Which of the films with (11-20) faces that contain boron has the wanted work function

Which of 11 films with (11-20) faces that contain boron has a work function of 5.14 eV, within 0.07 eV? The work function is calculated for one candidate at a time with PBE in GPAW.

The following table gives the mean nearest-neighbour distance of the candidates, taken from earlier calculations.

| candidate | crystal structure | film | mean nearest-neighbour distance (Å) |
|---|---|---|---|
| VB2(11-20) | – | 8 Å, V at the surface | 1.90 |
| Ta2V3B10(11-20) | – | 8 Å, Ta at the surface | 1.90 |
| BP(11-20) | R-3m | 4.8 Å | 1.80 |
| Nb2BP(11-20) | P6_3/mmc | 6.7 Å | 2.28 |
| MnB2(11-20) | P6/mmm | 4.5 Å | 1.88 |
| AlBAs2(11-20) | R3m | 5.6 Å | 2.16 |
| MgB2(11-20) | P6/mmm | 6.2 Å | 1.90 |
| ZrNbSiB(11-20) | R3m | 5.1 Å | 2.36 |
| V3Cr2B10(11-20) | – | 8 Å, Cr at the surface | 1.90 |
| B2SbAs(11-20) | P3m1 | 5.3 Å | 2.09 |
| YGaB(11-20) | – | 8 Å, B at the surface | 2.15 |

Earlier results for films with (11-20) faces that contain boron show that those with a larger mean nearest-neighbour distance mostly have a smaller work function. This rule guides the choice of the next candidate. The first candidate is YGaB(11-20). Its work function comes out as 2.97 eV. The result is below the target. The next choice is a crystal with a smaller mean nearest-neighbour distance: MnB2(11-20), at 1.88 Å. It gives 5.58 eV. This is too high, so the next candidate should have a larger mean nearest-neighbour distance. We take VB2(11-20), whose mean nearest-neighbour distance is 1.90 Å. It gives 5.18 eV. This result is within the tolerance, so this is the crystal being sought.